This section seeks the strain along [001] under uniaxial stress that brings the mean nearest-neighbour distance of Nb3CN2 (C2/m) to 2.1971 Å, within 0.0005 Å. The calculations are done with PET-MAD-S 1.6 in UPET. Only the settings 0, +1.2, +2.4 and +3.6 % were available for the runs.

First, 0 % is tried, giving 2.1902 Å. It is known that stretching a crystal usually moves its atoms apart. With the present value too low, the next run therefore uses +1.2 %, which yields 2.1935 Å. A straight line through the last two runs reaches the target at about +2.5 %. The nearest available setting is +2.4 %, and it gives 2.1972 Å. Here the tolerance is met, and the search stops after three runs in total.